### Search over share of Cd replaced by Hg for a prescribed lattice parameter a of Cd4TeSeS2 (Amm2)

Using VASP with r2SCAN, we determined which share of Cd replaced by Hg brings the lattice parameter a of Cd4TeSeS2 (Amm2) to 4.359 Å, allowing a deviation of 0.001 Å. Runs are available at 0, 25, 50, 75 and 100 % and at no other settings.

Starting at 0 %, we obtain 4.332 Å. Since the first run was made at an extreme setting and the value obtained was too low, the remaining settings all lie on one side. Of these, 50 % is the next, and it gives 4.350 Å. The last two values, joined by a straight line, point to about 75 %. Since 75 % is the closest available setting, it was used next and gives 4.354 Å. The last step went in the right direction but not far enough, so the next run was made further on, at 100 %. It gives 4.359 Å. This lies within the tolerance, and the search ends here.

For completeness, the calculations are collected in the following table in chronological order.

```json
[
  {"share replaced (%)": 0, "a (Å)": 4.332},
  {"share replaced (%)": 50, "a (Å)": 4.350},
  {"share replaced (%)": 75, "a (Å)": 4.354},
  {"share replaced (%)": 100, "a (Å)": 4.359}
]
```